### Finding the pressure that gives YFeNi4Se8 (F-43m) a chosen volume per atom

This section looks for the pressure that gives YFeNi4Se8 (F-43m) a volume per atom of 19.9 Å³, allowing a tolerance of 0.1 Å³. The calculations were carried out with PBE in VASP 6.6.1. In practice, runs were possible at the following settings and no others: 0, 1.5, 3, 4.5 and 6 GPa.

Starting at 6 GPa gives a value of 19.2 Å³. It is known that pressure lowers the volume per atom. As the result up to this point was too low, this pointed towards 3 GPa, which gave 19.9 Å³. The result is within the tolerance of the target, so the search finished after two runs.